Finding the share of Cl replaced by Br that gives CoCl3 (P6_3/mcm) a wanted lattice parameter a

At which share of Cl replaced by Br does the lattice parameter a of CoCl3 (P6_3/mcm) reach 5.9825 Å, within 0.0200 Å? To answer this, calculations with rev-vdW-DF2 in VASP 6.6.1 are run at several settings. The settings available for the runs are limited to 0, 16.7, 66.7, 83.3 and 100 %.

A first calculation at 0 % returns 5.9037 Å.

An extreme setting was used for the first run, and the value it produced is too low. This leaves settings on one side only, and the natural next step is 66.7 %. That run gives 6.1429 Å.

The linear estimate based on the two most recent runs is about 22 %. Since 16.7 % is the nearest setting available, we calculate there and find 5.9927 Å.

The target is met at 16.7 %, where the result is 5.9927 Å. This took three runs.